Candidates for a given volume per atom among crystals of two elements

Among 15 crystals of two elements, a crystal with a volume per atom of 8.6 Å³, within 1.0 Å³, is sought. Candidates are calculated one after the other with PBE in the unnamed plane-wave code. Known values of the mean atomic mass are available for every candidate, as listed here.

| candidate | structure | mean atomic mass (u) |
|---|---|---|
| Hg3O2 | R-3c | 126.75 |
| Ca3Ge | Cu3Au type | 48.22 |
| Mg2Se | P4_2/nmc | 42.53 |
| SiSn4 | R-3m | 100.58 |
| GaH3 | Cu3Au type | 18.19 |
| BaN | Fd-3m | 75.67 |
| Mg3W | Cu3Au type | 64.19 |
| TlH3 | Cu3Au type | 51.85 |
| Sc3Cu | I4/mmm | 49.60 |
| SiSn2 | P-3m1 | 88.50 |
| TeO5 | P6/mmm | 34.60 |
| Sn4H | I4/mmm | 95.17 |
| Cs2Ge3 | Pm-3m | 96.74 |
| BaBr | WC type | 108.62 |
| ZnH2 | P4/mmm | 22.47 |

Earlier results for crystals of two elements show that those with a higher mean atomic mass mostly have a larger volume per atom. This trend is used to guide the choice of candidates. A first calculation was made for TlH3, giving 10.4 Å³. The last result lies above the target, which points to a crystal with a lower mean atomic mass. Ca3Ge, at 48.22 u, produces 28.9 Å³. With Ca3Ge, the result moved in the wrong direction, contrary to the rule of thumb. The mean atomic mass alone is evidently not decisive, and the search was carried on. Since the result was too high, GaH3 was chosen next for its lower mean atomic mass of 18.19 u. A value of 6.9 Å³ was obtained. Drawing a straight line through the last two results gives a mean atomic mass of about 20.51 u for the target. Among those left, ZnH2 (22.47 u) is nearest, and it yielded 9.0 Å³. The target of 8.6 Å³ is met by this crystal, so the search is ended here.